Among 10 crystals of three elements, we seek one with a minimum direct gap of 1.743 eV within 0.100 eV. The calculations use HSE03 as implemented in VASP 6.6.1, one candidate at a time. Structural relaxation preceded these calculations and used PBEsol.

The table below lists the known mean atomic mass of each candidate.

\begin{tabular}{lr}
\hline
candidate & mean atomic mass (u) \\
\hline
CaTiO3 (R3m) & 27 \\
CsCuS2 (Cmcm) & 65 \\
Zr3Si3N8 (P-6) & 34 \\
InBN2 (P3m1) & 38 \\
Si2SnO6 (C222) & 30 \\
SrSnO3 (Imma) & 51 \\
Mg2SnO4 (spinel) & 33 \\
GaAlSb2 (Cm) & 85 \\
Mg2Cd3Te5 (Imm2) & 102 \\
TiPdGe (half-Heusler) & 76 \\
\hline
\end{tabular}

Previous results on crystals of three elements indicate that the minimum direct gap is mostly smaller where the mean atomic mass is higher. The search relies on this trend.

The search begins with Zr3Si3N8. Its minimum direct gap is 3.000 eV. The result is too high. We therefore pick a crystal with a higher mean atomic mass: CsCuS2, at 65 u. It gives 1.804 eV. This crystal is therefore the one sought, and the search ends.